At which biaxial strain in the (0001) plane does ZrHf2S6 (R-3) have a minimum direct gap of 3.17 eV? We accept a deviation of 0.01 eV. The calculations use PBE0@PBE in GPAW 26.7.0. We did not relax the structures with the same method. The relaxation was done before, with PBE+D3(BJ). You can run the calculation at 0, +0.75, +1.5 and +2.25 %, but at no other setting.

At +1.5 %, the first run gives 3.21 eV. This is too high. One run does not show which way to go. So we make a second run at +2.25 %. It gives 3.29 eV.

Wrong direction. We go to the other side, to 0 %, and get 3.11 eV. A straight line through the last two points crosses the target near +0.75 %. The closest setting we can run is +0.75 %. It gives 3.16 eV. The result at +0.75 % is 3.16 eV. This is close enough to 3.17 eV, so we stop here.